### Finding the strain along [100] under uniaxial stress that gives Fe2Co3Ni3 (Pmmm) a chosen uniaxial stress

This search looks for the strain along [100] under uniaxial stress that gives Fe2Co3Ni3 (Pmmm) a uniaxial stress of 1.8 GPa, to within 0.3 GPa. Each run is a PBE calculation in VASP 6.6.1. The possible settings are -2.4, -1.2, +1.2 and +2.4 %. Values between them were not calculated.

At -1.2 %, the first result is -1.5 GPa. The result so far was too low. Since more stretching needs more tensile stress, the next run used +1.2 %. It gave 1.7 GPa. This is within the tolerance, and the search ended.